Using PBE in VASP, I looked for the thickness of a film with (11-20) faces at which the mean nearest-neighbour distance of NbSiC2 (R3m) equals 1.9166 Å to within 0.0010 Å. The settings available to me were limited to 4.8, 6.4, 8 and 9.6 Å.

My first run, at 4.8 Å, gives 1.8945 Å.
Because I had started at an extreme setting and fallen short, there was only one direction left to go. I moved to 6.4 Å and obtained 1.8960 Å.
I moved the right way but fell short, so next came 9.6 Å, which gives 1.9164 Å.
Since this is within the tolerance, there was no need for another run.